At what share of S replaced by Se does the lattice parameter a of CuCSN (R3m) reach 4.005 Å, to within 0.010 Å? We answer this with calculations using HSE06 in the unnamed code. In this exercise the calculations can be carried out only at the settings 0, 25, 50, 75 and 100 %, so the answer must be chosen from among these values.

A first calculation at 0 % yields 3.891 Å. With the first setting taken from one end of the range, the value it gives is too low, and so the search can only continue in one direction. Moving on to 25 %, we obtain 3.945 Å. From a linear estimate through the last two runs, the target should lie near 53 %. The closest setting on offer is 50 %, which gives 3.999 Å. The result lies within the tolerance, and the search for 4.005 Å is complete after three runs.